The task is to find, among 14 crystals that contain arsenic, a crystal whose minimum direct gap lies within 0.070 eV of 1.212 eV. Candidates are calculated one after the other with WC in SIESTA. All structures used here had first been relaxed with PBEsol.

The mean atomic mass of each candidate is already known and is listed below.

| candidate | structure | mean atomic mass (u) |
|---|---|---|
| AlGa2As2P | C2 | 58 |
| Al4AsP3 | R3m | 34 |
| LaIn2AsO6 | P-3m1 | 54 |
| AlGa2Sb2As | Imm2 | 81 |
| Li16Ta2As8O | R-3 | 40 |
| InSbAsN | R3m | 81 |
| Al5As3P2 | I-4m2 | 42 |
| AlIn2As3 | Imm2 | 80 |
| AlAs | wurtzite | 51 |
| CaGa2As2 | P2_1/c | 66 |
| MgSiAs2 | I-42d | 51 |
| BaGa2As2 | P2_1/c | 85 |
| Ca4As2O | I4/mmm | 47 |
| Ga5As4P | R3m | 68 |

Since earlier results for crystals that contain arsenic show that those with a higher mean atomic mass mostly have a smaller minimum direct gap, the mean atomic mass of each candidate offered a guide to where its minimum direct gap would lie. The first candidate is Al5As3P2, and its minimum direct gap comes out as 1.495 eV. The result is too high. Turning to a higher mean atomic mass, the next candidate is AlAs (51 u), which gives 1.835 eV. The rule of thumb does not hold for AlAs, whose result moved away from the target. Other factors besides the mean atomic mass play a part, and the search goes on. With the value too high, a candidate with a higher mean atomic mass follows. Ga5As4P, whose mean atomic mass is 68 u, gives 0.721 eV. The last two results, joined by a straight line, point to a mean atomic mass of about 61 u. Running AlGa2As2P (58 u), the nearest remaining, gives 1.342 eV. This is above the target, and CaGa2As2 is chosen next for its higher mean atomic mass of 66 u. It yields 1.196 eV. This is the crystal sought, since its result meets the target of 1.212 eV.